**Finding the share of Ag replaced by Al that gives Ag (fcc) the density I want**

The aim is to locate the share of Ag replaced by Al for which the density of Ag (fcc) comes to 4.76 g/cm³ within 0.30 g/cm³, using PBE in GPAW. The calculations can only be done at 0, 25, 50 and 75 %, not at values in between.

A first calculation at 0 % comes out at 10.06 g/cm³.

The first run used the setting at the very end of the range, and its result was too high, so the search continued with the settings on the only side left, beginning with 50 %. It gave 6.58 g/cm³.

From a straight line through the last two runs, the target should be met at around 76 %. The closest setting is 75 %, and it gives 4.62 g/cm³.

That meets the target within the tolerance, so we can stop here.